The task is to find the thickness of a film with (001) faces at which V2Cl (C222) has a density of states near the Fermi level of 2.2 states/eV per atom. A result within 0.1 states/eV per atom counts. We use r2SCAN+rVV10 in VASP. The structures used here were not relaxed with the same method. They had been relaxed with PBE first. Our choice is limited to 5.7, 11.5, 17.2 and 23 Å. Any other setting is outside what we can compute.

The first run is at 11.5 Å. It gives 1.5 states/eV per atom. We are too low, and one point says nothing about the slope. Next we run at 17.2 Å, and get 1.3 states/eV per atom. Wrong direction. The next run is on the other side, at 5.7 Å. There the value is 2.2 states/eV per atom. That does it. The setting 5.7 Å gives 2.2 states/eV per atom, which meets the target of 2.2 states/eV per atom, after three runs.